For PtSnS4 (P-3m1), the biaxial strain in the (0001) plane is sought at which the band gap comes to 0.253 eV, within 0.020 eV. Each run is a calculation with LDA in PySCF 2.15.1. These calculations start from structures that had already been relaxed with PBE+D3(BJ). The set of settings at which calculations were possible is limited to -1, 0, +1 and +2 %.

A first run is made at 0 %, giving 0.368 eV.

The value lies above the target. To establish the direction in which to proceed, a second run is made at -1 %, with the result 0.468 eV.

A linear estimate from the last two runs places the target near +1.1 %. The closest setting that can be used is +1 %, and there the value is 0.263 eV.

The target is thus reached within the tolerance, and the search ends here.

The following table gathers the runs described in this section, listed in the order in which they were performed.

| strain (%) | band gap (eV) |
|---|---|
| 0 | 0.368 |
| -1 | 0.468 |
| 1 | 0.263 |